### Finding the biaxial strain in the (0001) plane that gives InP (wurtzite) its target strain normal to the plane

Goal: find the biaxial strain in the (0001) plane at which the strain normal to the plane of InP (wurtzite) reaches 1.4 %, within 0.1 %. We run Vashishta calculations in LAMMPS 22 Jul 2025. The only settings we can calculate are -2, -1, +1 and +2 %.

At -1 % the calculation returns 0.7 %. So far the value is too low, and a crystal that is stretched in a plane usually gets thinner across it. This points to -2 % as the next setting. It gives 1.4 %. This is within the tolerance, so the search stops here.